**Setting the volume per atom of Ti3AlN (Pm-3m) by biaxial strain in the (001) plane**

At which biaxial strain in the (001) plane does the volume per atom of Ti3AlN (Pm-3m) reach 14.113 Å³, within 0.010 Å³? PBE calculations in SIESTA answer this. The accessible settings are limited to -0.75, 0, +0.75 and +1.5 %.

Run one, at 0 %: 14.140 Å³. It is known that stretching a crystal usually gives it more volume. The value so far is too high, so the search continues with −0.75 %, which yields 14.091 Å³. No available setting reaches 14.113 Å³ within tolerance. The target lies between the results for −0.75 % and 0 %, and −0.75 % is the closer, at 14.091 Å³. A linear estimate places the target at about −0.41 %.